Using VASP 6.6.1 with PBEsol, a series of runs is made to locate the share of Ti replaced by Zr at which the mean nearest-neighbour distance of BaTiO3 (cubic perovskite) matches 2.1805 Å to within 0.0060 Å. The set of permitted settings is limited to 0, 25, 50, 75 and 100 %, and any run must use one of these.

The search begins at 75 %, where the value is 2.2189 Å. Too high so far. A second run, needed to establish the direction, is made at 100 % and returns 2.2688 Å. A straight line through the last two runs reaches the target at about 56 %. The nearest available setting is 50 %, which gives 2.1798 Å. That lies within tolerance of the target of 2.1805 Å, and the search stops after three runs.